## Control of minimum direct gap in ScPb2SbO6 (P4/mmm) by strain along [110] under uniaxial stress

We seek the strain along [110] under uniaxial stress for which the calculated minimum direct gap of ScPb2SbO6 (P4/mmm) equals 1.99 eV within 0.01 eV. All runs use PBEsol in VASP. The admissible settings are -3, -2, -1 and 0 %, and no values between them are computed.

A first calculation at -2 % gives 2.06 eV.
The target is lower than this. A second run, at 0 %, is needed to see in which direction to proceed, and it gives 2.17 eV.
A straight line through the last two points puts the target near -3.3 %. We run at -3 %, the nearest available setting, and obtain 1.99 eV.
This meets the target of 1.99 eV within the tolerance. The search is complete.

The table below lists all runs described above, in the order in which they were made.

```
strain (%)  minimum direct gap (eV)
-2                             2.06
0                              2.17
-3                             1.99
```